## Finding the thickness of a film with (11-20) faces that gives GaBSbN (P3m1) a target mean nearest-neighbour distance

Target: a mean nearest-neighbour distance of 1.7761 Å for GaBSbN (P3m1), within 0.0030 Å. Setting varied: thickness of a film with (11-20) faces. Each run is calculated with PBEsol in VASP. Only the settings 3.4, 5.2, 6.9 and 8.6 Å are supported for runs.

The first run, at 5.2 Å, gives 1.7655 Å. The result lies below the target. To find the direction, a second run at 8.6 Å is needed, and it gives 1.7916 Å. The target lies between the results at 5.2 Å and 8.6 Å, so the next run is at 6.9 Å, between them. It gives 1.7777 Å. The result matches the target 1.7761 Å within the tolerance, so no further runs are needed.